Crystals of space group Pmm2 that contain germanium: looking for a chosen minimum direct gap

Using PBEsol in CP2K 2026.2, we go through 8 crystals of space group Pmm2 that contain germanium one by one, looking for a minimum direct gap of 0.94 eV within 0.05 eV. For every candidate, the mean atomic mass is known in advance. Here they are:

| candidate | mean atomic mass (u) |
|---|---|
| Hf2PdPtSiGe | 127 |
| ZrHf2GeO8 | 54 |
| BaZr2GeO6 | 49 |
| Ti2PdPtSiGe | 83 |
| Si4Ge3Sn | 56 |
| Zr3GeO8 | 40 |
| Zr2PdPtSiGe | 97 |
| ZrTiGe2O6 | 38 |

Earlier results for crystals of space group Pmm2 that contain germanium show that those with a higher mean atomic mass mostly have a smaller minimum direct gap, which helps choose where to look next.

We start with ZrTiGe2O6, which gives a minimum direct gap of 2.14 eV. The value lies above the target, and Ti2PdPtSiGe, whose mean atomic mass of 83 u is higher, is tried next. The result is 0.90 eV. This is the crystal we were looking for, so the search stops here.